Using UPET and PET-OMAD-S+D3(BJ), the surface energy of 11 films with (11-20) faces is calculated candidate by candidate until one reaches 1.395 J/m² within 0.040 J/m². For each candidate, the mean nearest-neighbour distance from earlier calculations is listed here.

| candidate | crystal structure | film | mean nearest-neighbour distance (Å) |
|---|---|---|---|
| MgZnHgS3(11-20) | P3m1 | 7.9 Å | 2.35 |
| In5SbP4(11-20) | R3m | 6.4 Å | 2.55 |
| LaYO3(11-20) | P3m1 | 7.6 Å | 2.21 |
| MgZnSeS(11-20) | R3m | 8.0 Å | 2.33 |
| MgTe(11-20) | wurtzite | 13.8 Å | 2.73 |
| Al5As2P3(11-20) | R3m | 5.9 Å | 2.35 |
| Zn2Cd2TeS3(11-20) | P3m1 | 8.1 Å | 2.37 |
| GaInN2(11-20) | R-3m | 9.5 Å | 2.06 |
| ZnS(11-20) | wurtzite | 5.7 Å | 2.26 |
| Al2SbP(11-20) | R3m | 6.2 Å | 2.41 |
| Al4InP5(11-20) | R3m | 3.9 Å | 2.32 |

Earlier results for films with (11-20) faces show that those with a larger mean nearest-neighbour distance mostly have a lower surface energy. This guides the choice of the next candidate.

Starting with Al2SbP(11-20), the calculation gives a surface energy of 0.954 J/m². Too low, then. Next is LaYO3(11-20), whose mean nearest-neighbour distance of 2.21 Å is smaller, and it yields 1.416 J/m². This is the crystal we were looking for, so the search ends.